The aim of this numerical experiment is to find the pressure at which the volume per atom of Ga4PN3 (P-43m) reaches 13.835 Å³, within 0.060 Å³, using PBE calculations in VASP 6.6.1. Runs are available at 0, 5, 10 and 15 GPa and at no other setting.

We begin at 15 GPa, where the calculation yields 12.606 Å³. As the current result is too low and pressure lowers the volume per atom, the search continues on the side this indicates, with 5 GPa. That run gives 13.352 Å³. From a straight line through the last two points, the target should lie at about -1.5 GPa. The closest setting that can be used is 0 GPa, which yields 13.828 Å³. The target of 13.835 Å³ is thus met within the tolerance, which concludes the search.